For Si3Sn (P-4m2), the question is which biaxial strain in the (110) plane gives a volume per atom of 24.648 Å³ within 0.050 Å³. It is answered with PBE calculations, run in CP2K. Calculations can be run only at the settings -1, 0, +1 and +2 %, so the answer has to be taken from among these values.

Starting at 0 %, the calculation gives 24.022 Å³.

It is known that stretching a crystal usually gives it more volume. As the value obtained so far is too low, the search moves to +2 %, and the result there is 24.620 Å³. Since this falls within the tolerance, the search is complete after two runs.